Finding a target ionisation energy among films that contain caesium

Candidates: 10 films that contain caesium. Target: an ionisation energy of 6.12 eV, within 0.07 eV. Method LDA, code GPAW 26.7.0, one candidate per run. Earlier calculations give the mean nearest-neighbour distance of each candidate:

| candidate | crystal structure | film | mean nearest-neighbour distance (Å) |
|---|---|---|---|
| CsCuGeCl6(111) | – | 11 Å, Cu at the surface | 2.3121 |
| Cs2GeCl6(111) | – | 11 Å, Cs at the surface | 2.5551 |
| Cs2SnCl6(111) | Fm-3m | 17.3 Å | 2.6696 |
| Cs2TeCl6(111) | Fm-3m | 5.8 Å | 2.7313 |
| CsICl2(11-20) | R-3m | 12.0 Å | 2.7641 |
| CsPbBr3(100) | I4/mcm | 7.9 Å | 2.9515 |
| Cs2ZrF6(10-10) | P-3m1 | 16.1 Å | 2.1980 |
| CsLiGeCl6(111) | – | 11 Å, Li at the surface | 2.4260 |
| CsAgGeCl6(111) | – | 11 Å, Ag at the surface | 2.4339 |
| CsCl(110) | CsCl type | 16.8 Å | 3.4139 |

Among films that contain caesium, a larger mean nearest-neighbour distance mostly goes with a lower ionisation energy, according to earlier results. The search uses this. Starting with Cs2SnCl6(111) gives an ionisation energy of 6.94 eV. The result exceeds the target. Next is a crystal with a larger mean nearest-neighbour distance, CsPbBr3(100) (2.9515 Å), which gives 6.16 eV. This crystal meets the criterion, so no further candidates are checked.